**Which of the crystals of three elements meets a target formation energy**

This search uses MACE-MPA-0 in MACE to calculate the formation energy of 10 crystals of three elements, one at a time, until one comes to -0.73 eV/atom within 0.06 eV/atom.

Here is the mean nearest-neighbour distance for each candidate, taken from earlier calculations.

```
candidate          mean nearest-neighbour distance (Å)
LiAl2Ir (Heusler)                                 2.61
NiPd3Si4 (R3)                                     2.43
ZrTiO4 (R-3m)                                     2.12
ZrNbSi2 (Pm)                                      2.54
In5AsP4 (I-4m2)                                   2.60
YAlN2 (R-3m)                                      2.21
Hf4CN3 (Cmmm)                                     2.26
HfSnTe4 (I-4)                                     2.76
Cd5HgSe6 (P-3m1)                                  2.87
AlGa3Sb4 (R3m)                                    2.68
```

The choice is guided by a trend seen earlier for crystals of three elements: those with a larger mean nearest-neighbour distance tend to have a higher formation energy. Candidate one is AlGa3Sb4, and it gives -0.16 eV/atom. Too high, so the next pick has a smaller mean nearest-neighbour distance. That is ZrNbSi2, at 2.54 Å, and it comes out at -0.75 eV/atom. That is a match, which ends the search after two runs.